### Control of work function in Ni (hcp) by thickness of a film with (10-10) faces

At what thickness of a film with (10-10) faces does the work function of Ni (hcp) reach 4.832 eV, within 0.004 eV? Calculations with vdW-DF-cx in SIESTA are used to answer this. The geometries were taken from an earlier relaxation with PBEsol. The available settings are limited to 4.2, 6.4, 8.5 and 10.6 Å.

At 6.4 Å, the first run yields 4.850 eV. The value is above the target. Since a single run gives no direction, a second run follows at 10.6 Å, with 4.804 eV.

With the target bracketed by the runs at 6.4 Å and 10.6 Å, the next setting is 8.5 Å, which gives 4.832 eV. The target value 4.832 eV is reached within the tolerance, which ends the search.